This search concerned the strain along [0001] under uniaxial stress needed for K2CO3 (P6_3/mmc) to reach a band gap of 3.433 eV, within 0.010 eV. The band gap was calculated with PBE, using Quantum ESPRESSO. Runs were possible at -3, -1.5, 0, +1.5 and +3 % and at no intermediate or further settings.

The first run, at -1.5 %, gave 3.377 eV. Too low a value had been obtained, and with only one run the direction was unclear. At 0 %, the second run gave 3.313 eV. Drawing a straight line through the last two results placed the target near -2.8 %. The closest setting available was -3 %, and it gave 3.440 eV. The search was therefore finished, having reached 3.433 eV within the tolerance.

All runs described above are listed below in the order in which they were carried out.

<table>
<tr><th>strain (%)</th><th>band gap (eV)</th></tr>
<tr><td>-1.5</td><td>3.377</td></tr>
<tr><td>0</td><td>3.313</td></tr>
<tr><td>-3</td><td>3.440</td></tr>
</table>